For ZnO (wurtzite), the aim was to find the biaxial strain in the (0001) plane at which the volume per atom came to 11.51 Å³, to within 0.01 Å³. This was done by calculations with PET-MAD-S 1.6, using UPET 0.3.1. No settings other than -2.4, -1.6, -0.8 and 0 % could be used for the runs.

The value obtained in the first run, at 0 %, was 11.80 Å³. So far the result had been too high. It is known that stretching a crystal usually gives it more volume. The search therefore moved to −1.6 %, and this gave 11.61 Å³. By a linear estimate through the last two points, the target lay at about −2.44 %. At −2.4 %, the nearest setting that could be used, the result was 11.51 Å³. This result met the target of 11.51 Å³ within the tolerance, which ended the search after three runs.